At what biaxial strain in the (001) plane does Cu3Au5Sn8 (C2/m) reach a strain normal to the plane of 1.6 %, within 0.2 %? I worked it out with MACE-MPA-0 calculations in MACE 0.3.16. The only settings I can do runs at are -1.5, -0.75, +0.75 and +1.5 %.

First I tried -1.5 %. That gives 2.1 %.
The current value is too high. I went to -0.75 % because a crystal that is stretched in a plane usually gets thinner across it, and that run returned 1.0 %.
So the search ends without a match. The neighbours -1.5 % and -0.75 % straddle 1.6 %, and neither is close enough. I would report -1.5 %, which gave 2.1 %, and note that a linear estimate places the target near -1.16 %.